### Gd2PSe (R-3m): finding the biaxial strain in the (0001) plane that gives a chosen Fermi velocity

At which biaxial strain in the (0001) plane does the Fermi velocity of Gd2PSe (R-3m) come to 4.06 ×10⁵ m/s, within 0.02 ×10⁵ m/s? I answered this with PBEsol calculations in VASP 6.6.1. The available settings are 0, +0.5, +1 and +1.5 %. No runs are possible between or beyond these values.

My first run was at +0.5 %. It gave 4.12 ×10⁵ m/s.

The value is too high, and one run alone does not show the direction. A second run at +1 % gave 4.03 ×10⁵ m/s. This search ended without a match. +0.5 % and +1 % are next to each other among the available settings, and their results enclose 4.06 ×10⁵ m/s, yet both fall outside the tolerance. I record +1 % as the closest, with 4.03 ×10⁵ m/s. Interpolating linearly between them puts the target at about +0.83 %.